Goal: find the strain along a shortest lattice vector under uniaxial stress at which the band gap of PtTe2 (single layer) reaches 0.669 eV, within 0.006 eV. Calculations with PBE in GPAW. Only 0, +0.75, +1.5 and +2.25 % are open for calculation.

Run 1: 0 %, result 0.743 eV. Starting at an end of the range gave a value that was too high. That leaves settings on one side only. The next run uses +1.5 % and gives 0.682 eV. Right direction, not far enough. Next run at +2.25 %: 0.653 eV. No setting meets the target. +1.5 % and +2.25 % are neighbours, and 0.669 eV lies between their results, but neither result is within tolerance. The closest is +1.5 % at 0.682 eV. A straight line between the two results reaches 0.669 eV at about +1.84 %.